The task is to find the biaxial strain in the (110) plane for which the density of Mg2SiSnAs4 (I-4) equals 4.131 g/cm³, allowing 0.007 g/cm³. Runs are done with PET-OMAD-S in UPET. Possible settings for the runs: -3, -2, -1 and 0 % only.

Began at 0 % and got 4.042 g/cm³. -1 % next, because the value is too low and stretching a crystal usually lowers its density. Result: 4.087 g/cm³.

From a linear estimate the target lies at about -2.0 %. The run at -2 %, as near as is available, gives 4.133 g/cm³. That meets the target of 4.131 g/cm³ within tolerance. No further runs needed.

Each of the runs above appears in the following table, in chronological order.

| strain (%) | density (g/cm³) |
|---|---|
| 0 | 4.042 |
| -1 | 4.087 |
| -2 | 4.133 |